Using the unnamed code with rVV10, we search for the pressure giving Si3Ge2Sn3C4 (P3m1) a lattice parameter a of 3.3881 Å, within 0.0020 Å. Only the settings 0, 1, 2, 3 and 4 GPa are available for runs.

Starting at 4 GPa, the calculation yields 3.3647 Å. The value so far is too low. Since pressure usually shortens the lattice parameters, the next run uses 2 GPa, which gives 3.3873 Å. That is close enough to the target of 3.3881 Å, and the search stops here.